The aim is to find which of 10 crystals that contain vanadium has a band gap of 3.475 eV, within 0.100 eV. The band gap is calculated with PBE0 in VASP 6.6.1, one candidate at a time. All structures had first been relaxed using PBE, and these calculations start from the relaxed geometries. The mean atomic mass of each candidate is already known and is listed in the table below.

| candidate | mean atomic mass (u) |
|---|---|
| NaLiMg2V2O8 (Amm2) | 22.0 |
| TaVO5 (Pmc2_1) | 44.6 |
| LiMgVO4 (Cmcm) | 20.9 |
| YMg2VO6 (Cc) | 28.4 |
| NbVAg2O6 (R3) | 45.6 |
| Na3VH6O7 (R3) | 14.0 |
| NbVS5 (Pmn2_1) | 43.4 |
| VInO4 (Cmcm) | 38.3 |
| VGaO4 (I-4m2) | 30.8 |
| TaNbV2O10 (Pm) | 38.3 |

Earlier results for crystals that contain vanadium show that those with a higher mean atomic mass mostly have a smaller band gap. This guides the choice of candidates.

The first candidate is Na3VH6O7, whose band gap comes out as 6.303 eV. Because the last result is too high, the search moves to a crystal with a higher mean atomic mass, namely VInO4 (38.3 u). The result is 5.278 eV. This is too high, so the next candidate should have a higher mean atomic mass: TaVO5, with 44.6 u. It gives 3.473 eV. This is close enough to the target of 3.475 eV, and the search among the crystals ends here.